### Locating the isotropic strain at which Si (diamond) reaches a set shortest interatomic distance

At which isotropic strain does the shortest interatomic distance of Si (diamond) reach 2.440 Å, within 0.005 Å? We answer this with PBE calculations in the unnamed code. Calculations can be done at -3, -2.5, -2, -1.5, -1, -0.5, 0, +0.5, +1, +1.5, +2, +2.5 and +3 % only, which sets the resolution of the answer.

A first run at +1.5 % yields 2.404 Å.

The value so far is too low. Since stretching the lattice lengthens the bonds, the next run moves to +3 %. It gives 2.440 Å. With this, the target is met and the search is complete.